Tuning the product of resistivity and mean free path of LaCo2B2 (I4/mmm) through the strain along [001] under uniaxial stress

For LaCo2B2 (I4/mmm), the goal is a product of resistivity and mean free path of 14.780 ×10⁻¹⁶ Ω m² within 0.020 ×10⁻¹⁶ Ω m², and r2SCAN calculations in the unnamed plane-wave code are used to find the strain along [001] under uniaxial stress that achieves it. Because the runs could be performed only at 0, +1, +2 and +3 %, the search for the wanted value is restricted to these settings.

At +3 %, the initial run gives 14.326 ×10⁻¹⁶ Ω m². With the first run at a limit of the range and its value too low, the search could move in one direction only. It turned next to +2 %, and the result was 14.454 ×10⁻¹⁶ Ω m².

The straight line through the two latest points crosses the target at about −0.5 %, and the nearest available setting, 0 %, yields 14.782 ×10⁻¹⁶ Ω m². The value is therefore acceptable, and the search concludes after three runs in total.